## Search among crystals of space group P4mm for a wanted volume per atom

The task was to find which of 13 crystals of space group P4mm had a volume per atom of 21.1 Å³, within 0.7 Å³. The volume per atom was calculated with PBE in VASP for one candidate at a time.

The following table lists the mean atomic mass, already known for each candidate.

```
candidate  mean atomic mass (u)
SnPb3O4                     101
LuY3O2                       79
ZrInS3                       60
RuBrF2                       55
NaB4                         13
NaAl2O3                      21
MgCd2SO2                     52
HfO2                         70
CaDyAs3                      85
ScHf2O2                      87
BeTe                         68
In3AuPt                     147
Si3C4                        19
```

Earlier results for crystals of space group P4mm showed that those with a higher mean atomic mass mostly had a larger volume per atom, and this guided the choice of candidates.

We started with HfO2, which gave 11.0 Å³. The value fell short of the target, so the search turned to a crystal with a higher mean atomic mass, In3AuPt at 147 u. The result was 28.9 Å³. A linear estimate from the last two results placed the target near a mean atomic mass of 113 u. The closest remaining candidate was SnPb3O4 (101 u), which gave 21.6 Å³. This was the crystal we had been looking for, and the search ended there.